Task: set the biaxial strain in the (0001) plane so that the mean nearest-neighbour distance of SiSn3 (P3m1) is 2.6838 Å, within 0.0006 Å. Method: SevenNet-0. Program: SevenNet. Only the settings -3, -2, -1 and 0 % can be computed.

First run at 0 %. Result: 2.6968 Å. The value is too high. We know that stretching a crystal usually moves its atoms apart. So we move to −1 %. The result is 2.6917 Å. The last two runs define a straight line. It meets the target near −2.5 %. The closest setting is −3 %, which gives 2.6840 Å. The target 2.6838 Å is met within the tolerance. The search ends here.